The question is which of 11 crystals of space group P31m has an effective electron mass of 0.18 mₑ, to within 0.01 mₑ. To answer it, we calculate the effective electron mass candidate by candidate, using PBEsol in VASP 6.6.1.

Earlier calculations give us the band gap of every candidate, listed here:

```
candidate,band gap (eV)
Ga6PN5,1.3
Zn6Cd6Te2SeS9,0.6
Si3GePb2C6,1.2
Al2Ga9InN12,2.0
Zn2Cd2TeSe2S,0.8
ScAl2Ga3N6,2.7
B6PN5,3.4
Mg2ZnCd3Te6,1.2
Ga6AsN5,1.0
Sc2Al3InN6,2.6
Al6PN5,3.1
```

For crystals of space group P31m, a larger band gap mostly goes with a larger effective electron mass, as earlier results show. That helps us decide which candidate to try.

For B6PN5, the first one we try, the effective electron mass is 0.40 mₑ. That is too high, so next we try a crystal with a smaller band gap: Ga6PN5, whose band gap is 1.3 eV. It gives 0.15 mₑ. That is too low, so next we try a crystal with a larger band gap: Al2Ga9InN12, whose band gap is 2.0 eV. It gives 0.18 mₑ. That is the crystal we wanted. The search ends here.